Which of the sheets that contain iodine has the wanted electron affinity

Among 11 sheets that contain iodine, one with an electron affinity of 2.684 eV, within 0.080 eV, is sought. Calculations with PBEsol in the unnamed plane-wave code are run one candidate at a time.

We start from known values of the band gap. Earlier calculations give them for all candidates, as listed below.

```
candidate  band gap (eV)
HfTe2I2              1.1
SrIF                 4.5
CrIO                 0.2
CrIBr2               1.4
ZrTe2I2              1.0
MgCdI4               2.3
BaSrI2F2             4.4
ThTe2I2              1.4
YTe2I2               1.0
PbI2                 2.4
CrI3                 1.3
```

We choose candidates using a trend in earlier results for sheets that contain iodine. In these, the electron affinity is mostly smaller when the band gap is larger. ZrTe2I2 is the first candidate. It gives 4.337 eV. The value exceeds the target. BaSrI2F2, whose band gap is larger at 4.4 eV, is calculated next. It gives 2.435 eV. Since the value is too low, we move to a smaller band gap. The candidate is PbI2 (2.4 eV), which gives 3.871 eV. The search ends without a match. From the results so far and the search rule, the wanted crystal should have a band gap between 2.4 eV and 4.4 eV. No untried candidate lies in that range. The closest result was that of BaSrI2F2, at 2.435 eV.